The task is to find which of 10 crystals of three elements has an estimated Vickers hardness of 5.5 GPa, within 0.5 GPa. The estimated Vickers hardness is calculated for one candidate at a time with PBEsol in VASP 6.6.1.

The mean nearest-neighbour distance of each candidate is known from earlier calculations and is listed below.

```
candidate,mean nearest-neighbour distance (Å)
GaInN2 (I-42d),2.01
Ga2InN3 (P3m1),1.97
Al2SbP (Pmm2),2.46
SiSn2N4 (spinel),1.92
GaIn3N4 (Cm),2.05
GeSn2N4 (R3m),2.02
AlInAs2 (R3m),2.50
Ga2InSb3 (P6_3mc),2.68
Si3Ge5Sn2 (I-4m2),2.46
Ga6As5P (P3m1),2.42
```

Within crystals of three elements, earlier results associate a larger mean nearest-neighbour distance mostly with a lower estimated Vickers hardness, which guides the choice.

The first calculation, for Ga2InN3, gives 12.0 GPa.

As the result lies above the target, Ga6As5P is chosen next for its larger mean nearest-neighbour distance of 2.42 Å. It yields 6.8 GPa.

Joining the two latest results by a straight line gives a mean nearest-neighbour distance of roughly 2.53 Å for the target. Among those left, AlInAs2, with 2.50 Å, lies nearest. Its result is 4.8 GPa.

This is below the target, so a crystal with a smaller mean nearest-neighbour distance is taken next: Al2SbP, with a mean nearest-neighbour distance of 2.46 Å. It gives 5.4 GPa.

The result agrees with the target of 5.5 GPa within the tolerance, and this crystal is therefore the one that was sought.